Screening crystals of three elements for a chosen minimum direct gap

The question was which of 10 crystals of three elements came to a minimum direct gap of 6.0 eV, within 0.2 eV. Candidates were calculated one after the other with PBEsol0 in VASP 6.6.1. Before these runs, the structures had been relaxed using r2SCAN. Candidates, with their mean atomic mass already known:

\begin{tabular}{lr}
\hline
candidate & mean atomic mass (u) \\
\hline
B2AsP (Cm) & 31.88 \\
TiSiO4 (P2) & 23.32 \\
PbTiO3 (cubic perovskite) & 60.61 \\
LiCu7O4 (C2/m) & 42.98 \\
NaMgF3 (Pnma) & 20.86 \\
GaInAs2 (P3m1) & 83.60 \\
Zn4Se3S (P-43m) & 66.31 \\
CuBiBr4 (R-3m) & 98.69 \\
Hg4Se3S (P-43m) & 133.92 \\
MgZn2Te3 (Cm) & 89.64 \\
\hline
\end{tabular}

For crystals of three elements, earlier results showed mean atomic mass and minimum direct gap moving in opposite directions: where the mean atomic mass was higher, the minimum direct gap was mostly smaller. The candidates were chosen accordingly.

1. Run 1 was on CuBiBr4. The minimum direct gap came to 2.3 eV.
2. Too low, so a crystal with a lower mean atomic mass was taken next: LiCu7O4 (mean atomic mass 42.98 u). It gave 3.1 eV.
3. Since the value was too low, the next candidate needed a lower mean atomic mass. NaMgF3, at 20.86 u, was run and gave 10.0 eV.
4. Fitting a straight line to the last two results pointed to a mean atomic mass of about 33.68 u. Next was B2AsP, with 31.88 u, the nearest available. Result: 2.7 eV.
5. A straight line through the last two results put the target at a mean atomic mass of about 26.90 u. Of those left, TiSiO4 came nearest (23.32 u) and gave 6.0 eV.

That matched the target of 6.0 eV within the tolerance, and the search among crystals stopped here.